A crystal with a prescribed density of states near the Fermi level from among crystals of space group P-6m2

Which of 12 crystals of space group P-6m2 reaches a density of states near the Fermi level of 0.220 states/eV per atom, within 0.040 states/eV per atom? To answer this, I computed the density of states near the Fermi level of one candidate at a time with r2SCAN+D3(BJ) in VASP.

The mean nearest-neighbour distance of every candidate is known from earlier calculations and is given in the following table.

| candidate | mean nearest-neighbour distance (Å) |
|---|---|
| TiWSe2S2 | 2.48 |
| TaMoSe2S2 | 2.50 |
| ScTaP2Cl2 | 2.60 |
| CdSnTeSe | 2.77 |
| NbTlTe2Se2 | 2.82 |
| NbInTe2Se2 | 2.78 |
| NbAlTe2Se2 | 2.68 |
| SiSnN2 | 1.95 |
| ScIn2AsP2 | 2.55 |
| ZnSnN2 | 1.98 |
| NbGaTe2Se2 | 2.70 |
| TaMoTe2S2 | 2.60 |

Within crystals of space group P-6m2, earlier calculations show that the density of states near the Fermi level mostly rises together with the mean nearest-neighbour distance, such that a larger mean nearest-neighbour distance means a higher density of states near the Fermi level. The search followed this trend.

1. I started the search with NbTlTe2Se2, whose density of states near the Fermi level came out as 1.091 states/eV per atom.
2. The value exceeds the target. I therefore chose a candidate with a smaller mean nearest-neighbour distance, namely ZnSnN2 (1.98 Å), and obtained 0.228 states/eV per atom.

With this result inside the tolerance, I identified this crystal as the one sought.